# Screening crystals of four elements for a specified effective electron mass

Which of 11 crystals of four elements has an effective electron mass of 0.522 mₑ, within 0.020 mₑ? The effective electron mass is calculated with PBEsol in VASP, one candidate at a time. Values of the band gap, taken from earlier calculations, are listed for all candidates.

| candidate | band gap (eV) |
|---|---|
| ZrHfSi2O8 (Amm2) | 2.819 |
| Zn2CdHgTe4 (I-4) | 0.488 |
| AlCdNO (Pmc2_1) | 0.774 |
| LaYSc2O6 (Fm-3m) | 2.459 |
| ScInC3N6 (Cm) | 1.485 |
| Sr2LaTaO6 (R-3) | 3.636 |
| ZrSi2GeO8 (C2/m) | 2.958 |
| ScGa2InO6 (P3m1) | 1.951 |
| NbZn2AsO7 (C2/m) | 2.944 |
| AlGa2BN4 (Amm2) | 2.468 |
| KLaBrN (R3m) | 2.025 |

Among crystals of four elements, those with a larger band gap have mostly had a larger effective electron mass in earlier results, and the search uses this.

First candidate: Sr2LaTaO6. Its effective electron mass comes out as 0.675 mₑ. Too high. Next is a crystal with a smaller band gap: NbZn2AsO7, at 2.944 eV. It gives 0.532 mₑ. The result is within the tolerance. This crystal is the one sought, found after two runs.